### Search over share of O replaced by S for a given mean nearest-neighbour distance of NaTaO3 (cubic perovskite)

Which share of O replaced by S brings the mean nearest-neighbour distance of NaTaO3 (cubic perovskite) to 2.42 Å, within 0.02 Å? Calculations with LDA, done in GPAW 26.7.0, settle this. The choice of setting is limited to 0, 33.3, 66.7, 83.3 and 100 %.

The search starts at 66.7 %. The result is 2.35 Å.

The value is too low. One run does not show the direction. A second run at 0 % gives 2.12 Å.

Drawing a straight line through the last two results points to about 87 %. The next run is at 83.3 %, the nearest possible. It gives 2.41 Å.

This is close enough. The search stops.